**The surface energy of VGaC2 (P6_3mc) as a function of thickness of a film with (10-10) faces, with a search for a target value**

Using PBE in GPAW 26.7.0, I searched for the thickness of a film with (10-10) faces that gives VGaC2 (P6_3mc) a surface energy of 1.609 J/m², within 0.003 J/m². I could only run the calculations at 5.7, 8.6, 11.4 and 14.3 Å.

My first run is at 5.7 Å and yields 1.219 J/m².

The first run uses the setting at one end of the range and gives a value that is too low. Only settings on one side remain, so 8.6 Å comes next. It gives 1.609 J/m².

The target is met at 8.6 Å, with 1.609 J/m², after two runs.